Calculations in the unnamed code with PBEsol are used here. They should find the share of Te replaced by Se at which ZnCu2GeTe4 (I-4) reaches a lattice parameter c of 11.06 Å, within 0.04 Å. Only a limited set of settings is available. It consists of 0, 25, 50, 75 and 100 %.

We start at 25 %. The result is 11.69 Å. The result is too high. One run says nothing about direction. So 50 % is tried. The result is 11.48 Å. Still short of the target. Going further, to 100 %, gives 11.07 Å. The result matches 11.06 Å within the tolerance. We stop here.